Using r2SCAN in GPAW, we looked for the pressure at which the lattice parameter a of Y (hcp) comes to 3.6814 Å, allowing a deviation of 0.0090 Å. Calculations are available only at 0, 2, 4 and 8 GPa, so the answer is limited to these settings.

The search began at 8 GPa, where the value is 3.4974 Å. So far the result is too low. Because pressure usually shortens the lattice parameters, the search continued with 4 GPa and obtained 3.5807 Å. By a linear estimate from the last two results the target lies near −0.8 GPa, so the next run was at 0 GPa, the closest available, giving 3.6813 Å. With this the target of 3.6814 Å is met within the tolerance, and the search is complete.